The question considered is which of 10 crystals that contain phosphorus reaches a maximum zone-centre phonon frequency without LO shift of 287.4 cm⁻¹, with a tolerance of 30.0 cm⁻¹. The maximum zone-centre phonon frequency without LO shift is computed candidate by candidate, with PBE in VASP.

For reference, the volumes per atom of the candidates, taken from earlier calculations, are as follows.

| candidate | volume per atom (Å³) |
|---|---|
| AlB3Sb2P2 (Amm2) | 17.06 |
| K2Cd2SbP (P3m1) | 36.08 |
| AlGa2P2N (P3m1) | 17.30 |
| CsScPBr (R3m) | 30.31 |
| Ga2SbP (P3m1) | 25.29 |
| GePN3 (Amm2) | 12.07 |
| BPC2 (P222_1) | 8.35 |
| Ga2In3As4P (R3m) | 26.66 |
| Li2AgP (P6_3/mmc) | 15.71 |
| Li3PO4 (Pmn2_1) | 9.93 |

For crystals that contain phosphorus, earlier results indicate that volume per atom and maximum zone-centre phonon frequency without LO shift mostly move in opposite directions. Candidates with a larger volume per atom are therefore expected to have a lower maximum zone-centre phonon frequency without LO shift. The search starts with Li3PO4, which gives 1006.2 cm⁻¹. To bring the result down, a crystal with a larger volume per atom is chosen, namely CsScPBr at 30.31 Å³, and it yields 286.3 cm⁻¹. The search therefore ends with this crystal, having required two runs in total.